This part of the report searches 10 crystals that contain oxygen for one with a density of 2.2 g/cm³, within 0.2 g/cm³, and the density of each candidate is calculated in turn with MACE-MPA-0 in MACE 0.3.16. Since the mean atomic mass is already available for every candidate, it is given in the following table.

```
candidate	mean atomic mass (u)
Ag2ReTcO8 (I-4)	52
Na4SrCO (P-6m2)	30
Hf8BN3O4 (R-3m)	97
PrTiSO2 (P4/mmm)	51
HfSiGe2O8 (Pmmm)	40
BaNaZrBiO6 (P4_2/mmc)	56
AlGaIn2O4 (P-6m2)	49
SnSiO4 (P-3m1)	35
NaPbO2 (P4/mmm)	66
Li2SO4 (P2_1/c)	16
```

Previous results for crystals that contain oxygen reveal a tendency for a higher mean atomic mass to accompany a higher density, and the candidates were chosen with this in mind. The search begins with Ag2ReTcO8, for which the calculation gives 5.7 g/cm³. Since the result is too high, I chose a crystal with a lower mean atomic mass next, namely Na4SrCO (30 u), and it gives 2.2 g/cm³. This value is sufficiently close to the target, so this crystal is the one the search was aiming for.